### Finding the pressure that gives Pd2Ge (P6_3/mmc) the wanted density

At what pressure does the density of Pd2Ge (P6_3/mmc) come to 10.46 g/cm³ (within 0.03 g/cm³)? To find out, we ran PET-OMat-S calculations in UPET. Runs can only be done at the following settings: 0, 2.5, 5, 7.5 and 10 GPa.

Our first run is at 0 GPa, with a result of 10.31 g/cm³.
Running 2.5 GPa next gives 10.48 g/cm³. The choice of side comes from the fact that pressure raises the density, and the value before it was too low.
The target of 10.46 g/cm³ is met within the tolerance, and the search ends here.
For reference, interpolation between the runs gives about 2.21 GPa for exactly 10.46 g/cm³.